Which of 12 crystals of space group P3m1 has a mean nearest-neighbour distance of 2.18 Å, within 0.02 Å? The mean nearest-neighbour distance is calculated for one candidate at a time with r2SCAN+rVV10 in VASP.

The table lists the known mean atomic mass of every candidate.

```json
[
  {"candidate": "NbMoTeSe3", "mean atomic mass (u)": 92.23},
  {"candidate": "TaMoTe2Se2", "mean atomic mass (u)": 115.01},
  {"candidate": "Re2SeS3", "mean atomic mass (u)": 91.26},
  {"candidate": "TiTeSe", "mean atomic mass (u)": 84.81},
  {"candidate": "SiSnC", "mean atomic mass (u)": 52.94},
  {"candidate": "ZrSi3Ge2C2", "mean atomic mass (u)": 43.10},
  {"candidate": "W2Mo2Te5Se3", "mean atomic mass (u)": 119.54},
  {"candidate": "Ge5SnC2", "mean atomic mass (u)": 63.24},
  {"candidate": "Al3P2N", "mean atomic mass (u)": 26.15},
  {"candidate": "Si5Ge2C5", "mean atomic mass (u)": 28.81},
  {"candidate": "PbI2", "mean atomic mass (u)": 153.67},
  {"candidate": "Ta2W3CN4", "mean atomic mass (u)": 98.15}
]
```

In earlier results for crystals of space group P3m1, those with a higher mean atomic mass mostly showed a larger mean nearest-neighbour distance. Candidates are chosen with this in mind.

Starting with PbI2, the result is 3.24 Å. Too high, so the search turns to a lower mean atomic mass, choosing ZrSi3Ge2C2 (43.10 u), which gives 2.11 Å. A straight line through the last two results puts the target at a mean atomic mass of about 49.95 u. Of those left, SiSnC comes nearest (52.94 u) and gives 2.11 Å. Too low, so the search turns to a higher mean atomic mass, choosing Ge5SnC2 (63.24 u), which gives 2.19 Å. This crystal meets the criterion, and the search concludes after four runs.